Finding the biaxial strain in its plane that gives WMo3S8 (single layer) the electron affinity I want

To find the biaxial strain in its plane at which WMo3S8 (single layer) has an electron affinity of 4.363 eV (within 0.020 eV), I ran a series of PBE calculations with GPAW. We can run the calculation at 0, +0.8, +1.6 and +3.2 % and at no other setting.

A first calculation at +3.2 % comes out at 4.711 eV. The first run used the setting at the very end of the range, and its result was too high, so the search continued with the settings on the only side left, beginning with +0.8 %. It gave 4.354 eV. The result is within the tolerance, which ends the search after two runs.